## Finding the right ionisation energy among films that contain hafnium

To find which of 8 films that contain hafnium reached an ionisation energy of 7.64 eV, within 0.10 eV, candidates were calculated singly with PBEsol in GPAW 26.7.0. Below are the candidates together with their band gap, as found in earlier calculations.

```
candidate          crystal structure                    film  band gap (eV)
Zr3Hf2O10(100)                     –  9 Å, Hf at the surface           3.23
HfGeO4(001)                   I4_1/a                   7.8 Å           3.70
Hf3Sn3S10O2(110)                   –   8 Å, O at the surface           0.78
HfSnO4(010)                   P2_1/c                   4.8 Å           2.38
HfTeO(11-20)                    P3m1                   7.1 Å           1.48
HfSnS3(010)                     Pnma                   3.7 Å           2.00
BaHfTe3(100)                    Pnma                  16.1 Å           0.70
Hf2CoAuSn2(11-20)                R3m                   4.4 Å           0.15
```

This rule held for films that contain hafnium in earlier results: those with a larger band gap mostly had a higher ionisation energy. It shaped the order of the search.

1. The calculation for Hf2CoAuSn2(11-20), the first candidate, gave 4.20 eV.
2. With the result too low, the next pick was HfGeO4(001), whose band gap was larger at 3.70 eV. It gave 7.57 eV.

This crystal met the target, and the search ended there.